**Choosing the pressure for a wanted density of GeSe (P6_3mc)**

Target: a density of 5.41 g/cm³ for GeSe (P6_3mc), within 0.10 g/cm³. The pressure is varied in PBEsol runs with the unnamed code. Runs are possible only at -2, -1, 0, 0.9, 2.1, 4.5, 9, 15, 22.5 and 30 GPa.

The first run, at 0.9 GPa, gives 4.71 g/cm³. The value so far is too low. Since pressure raises the density, the next run uses 2.1 GPa, which gives 4.84 g/cm³.

The linear estimate from the last two runs is about 7.36 GPa, so the next run is at 9 GPa, the nearest setting: 5.40 g/cm³. That is close enough to the target of 5.41 g/cm³, and the search stops after three runs.

Below are all runs from this page, in the order they were made.

| pressure (GPa) | density (g/cm³) |
|---|---|
| 0.9 | 4.71 |
| 2.1 | 4.84 |
| 9 | 5.40 |